Among 14 crystals of space group Cm, we searched for one with an effective electron mass of 0.17 mₑ, within 0.02 mₑ, calculating one candidate at a time with VASP at the optB88-vdW level. All calculations were carried out on structures that had been relaxed beforehand using r2SCAN.

Table entries below give the band gap of each candidate as known from earlier calculations.

<table>
<tr><th>candidate</th><th>band gap (eV)</th></tr>
<tr><td>Ga2SiGeO7</td><td>2.93</td></tr>
<tr><td>NbAl2SbO8</td><td>3.06</td></tr>
<tr><td>NbIn2SbO8</td><td>1.91</td></tr>
<tr><td>Al3B5N8</td><td>3.48</td></tr>
<tr><td>ScAl2InO6</td><td>2.76</td></tr>
<tr><td>Al2GaInO6</td><td>2.24</td></tr>
<tr><td>MgZnCd2S4</td><td>1.58</td></tr>
<tr><td>Cd6SeS5</td><td>0.85</td></tr>
<tr><td>ScInO3</td><td>2.49</td></tr>
<tr><td>MgZnCd2Se4</td><td>0.95</td></tr>
<tr><td>In2SiGeO7</td><td>2.57</td></tr>
<tr><td>GeSnC2</td><td>1.88</td></tr>
<tr><td>Sc2SiGeO7</td><td>4.44</td></tr>
<tr><td>MgZnCd2Te4</td><td>0.99</td></tr>
</table>

The choice among the candidates is guided by earlier results for crystals of space group Cm, in which a larger band gap mostly came with a larger effective electron mass.

The search starts with NbAl2SbO8, which yields an effective electron mass of 0.62 mₑ. With the result above the target, we turned to Al2GaInO6, whose band gap of 2.24 eV is smaller, and found 0.31 mₑ. On a linear estimate from the two most recent results, the target corresponds to a band gap near 1.87 eV. The closest remaining candidate is GeSnC2, at 1.88 eV. Its result is 0.18 mₑ. The search therefore ends with this crystal, which is the one that was sought.